We search 12 crystals that contain aluminium for a band gap of 1.392 eV, within 0.200 eV. Each candidate is calculated in turn with PBE+D3(BJ) in CP2K 2026.2. Structures were taken from an earlier relaxation with PBEsol. The mean atomic mass of each candidate is already known. It is listed below.

| candidate | mean atomic mass (u) |
|---|---|
| AlGaB2N4 (Cm) | 22 |
| Al3Cu (P-3m1) | 36 |
| Al2AsP (Cc) | 40 |
| AlInO3 (Cm) | 38 |
| Al2AsP (Cm) | 40 |
| Cs2LiAlI6 (P4/mmm) | 106 |
| InAlSb2 (P-6m2) | 96 |
| Al3GaO6 (R3) | 25 |
| Al2In3Sb4As (R3m) | 96 |
| ZnAlInO4 (Imma) | 39 |
| Al2GaB3N6 (Cm) | 20 |
| NaAlSi (P4/nmm) | 26 |

Among crystals that contain aluminium, earlier results link a higher mean atomic mass to a smaller band gap in most cases. We use this to choose. We start with Cs2LiAlI6, which gives 0.000 eV. The value is below the target, so we pick a lower mean atomic mass. InAlSb2 has 96 u and gives 0.000 eV. To bring the value up, a crystal with a lower mean atomic mass is chosen. This is Al2AsP (Cc) (40 u), which gives 1.474 eV. This is the crystal sought. The search ends after three runs.